### Finding the biaxial strain in the (100) plane that gives Al2GaN3 (I4/mmm) a chosen density

Using CHGNet 0.3.0 in the chgnet package, we vary the biaxial strain in the (100) plane for Al2GaN3 (I4/mmm) until its density comes to 5.17 g/cm³, within 0.01 g/cm³. Keep in mind that runs can be done only at -2.25, -1.5, -0.75 and 0 %.

At 0 %, the first result is 5.13 g/cm³. The value so far is too low. Since stretching a crystal usually lowers its density, the next run uses -1.5 %, which gives 5.23 g/cm³.

A linear estimate from the last two runs puts the target near -0.60 %. We run at -0.75 %, the closest setting available, and get 5.18 g/cm³. This is within the tolerance, so the search ends here.